### On finding a specified ionisation energy among films with (001) faces

This section searches 11 films with (001) faces for an ionisation energy of 6.72 eV within 0.10 eV, calculating one candidate at a time with PBEsol in VASP. The following table lists the candidates together with their mean nearest-neighbour distance, taken from earlier calculations.

```
candidate      crystal structure                     film  mean nearest-neighbour distance (Å)
KHgSe(001)                  C2/m                   14.5 Å                                2.926
AlN(001)                       –  10 Å, Al at the surface                                2.012
LaLuO3(001)                 Pnma                   11.6 Å                                2.202
KF(001)                rock salt                   21.2 Å                                2.644
Na3PS4(001)                I-43m                   17.3 Å                                2.343
ZnSiO3(001)                 C2/m                   11.0 Å                                1.770
GeO2(001)                      –   7 Å, Ge at the surface                                1.833
SrCaPdO3(001)                  –  13 Å, Ca at the surface                                2.142
Y2HfO5(001)                 Cmcm                   10.8 Å                                2.082
MgGeO3(001)                 C2/m                   18.7 Å                                1.875
RhSbS(001)                 P2_13                    6.0 Å                                2.370
```

For films with (001) faces, previous calculations indicate that the ionisation energy is mostly lower where the mean nearest-neighbour distance is larger. The candidates are selected on this basis.

1. The first candidate is RhSbS(001), whose ionisation energy comes out as 4.78 eV.
2. The value lies below the target. Choosing a smaller mean nearest-neighbour distance, the next candidate is MgGeO3(001) at 1.875 Å, giving 6.38 eV.
3. The last two results, connected by a straight line, point to a mean nearest-neighbour distance of about 1.770 Å. The next candidate is therefore ZnSiO3(001), whose mean nearest-neighbour distance of 1.770 Å is closest. Its result is 7.65 eV.
4. A straight line through the last two results places the target at a mean nearest-neighbour distance of about 1.847 Å. Of the remaining candidates, GeO2(001) comes nearest (1.833 Å), and it gives 7.03 eV.

For the target of 6.72 eV, the required mean nearest-neighbour distance lies between 1.833 Å and 1.875 Å, as follows from the results collected and the rule applied in the search. No untried candidate has a mean nearest-neighbour distance within these bounds, so the search closes with no match. The closest result was that of GeO2(001), 7.03 eV.